Runs with PBE in SIESTA are used to find a crystal with a density of 5.55 g/cm³, within 0.20 g/cm³. There are 11 crystals of space group P-3m1 to choose from, and they are calculated one at a time. Each candidate appears below with its known mean atomic mass.

| candidate | mean atomic mass (u) |
|---|---|
| Sc2O3 | 27.58 |
| BaCd2Sb2 | 121.13 |
| IrRu | 146.64 |
| Co2NiSi3 | 43.47 |
| Zr2AlRu3 | 85.44 |
| Hg6Te5Se | 160.04 |
| ScTaS2 | 72.51 |
| CaZn2As2 | 64.14 |
| LiAl2Cu | 31.11 |
| CsK2ScV2O8 | 34.71 |
| Cs4In3TlI8 | 130.98 |

Within crystals of space group P-3m1, the density is mostly higher where the mean atomic mass is higher. This rule from earlier results directs the search.

The first run is for Co2NiSi3. It gives 6.56 g/cm³.

This result is too high. A crystal with a lower mean atomic mass is therefore next. This is LiAl2Cu, with a mean atomic mass of 31.11 u. It gives 2.67 g/cm³.

A linear estimate gives about 40.26 u for the mean atomic mass. Among the remaining crystals, CsK2ScV2O8 at 34.71 u is nearest. It gives 3.51 g/cm³.

The mean atomic mass of the wanted crystal is expected between 34.71 u and 43.47 u. This follows from the results so far and the rule used in the search. No untried candidate falls between these values. The search closes after three runs. The nearest result is that of Co2NiSi3, at 6.56 g/cm³.